Picking a crystal by its band gap among crystals of space group P2_1/m

Take 16 crystals of space group P2_1/m. We're looking for a band gap of 1.656 eV, to within 0.100 eV. We compute one candidate at a time, with PBE+D3(BJ) in GPAW 26.7.0. First, the formation energy of each candidate. These come from earlier calculations.

```
candidate   formation energy (eV/atom)
WMoS4                          -0.8074
MgSnO2                         -1.8559
TiS3                           -1.1497
HfS3                           -1.3691
WMoTe4                         -0.1772
TiSnSe4                        -0.7050
Mo2TeS3                        -0.8108
In2SeS                         -0.5471
ZrSe3                          -1.0930
ZrS3                           -1.4083
TaSeS                          -0.9733
CaMgCd2Cl8                     -1.7289
ZrHfS4                         -1.6962
ZrSnTeSe3                      -0.7575
CdBiClO2                       -1.2650
InSbTe2Se                      -0.2612
```

Here is a useful trend. Among crystals of space group P2_1/m, when the formation energy is higher, the band gap is mostly smaller. Earlier results show this. We follow it.

First candidate: ZrS3. Result: 1.021 eV. Too low. So next we want a lower formation energy. That's ZrHfS4, at -1.6962 eV/atom. It gives 0.714 eV. With ZrHfS4 we drifted away from the target. So there's more to it than the formation energy. Let's continue. Next, MgSnO2, picked for its lower formation energy of -1.8559 eV/atom because the last value was too low. It returns 1.704 eV. This crystal fits. The search ends here.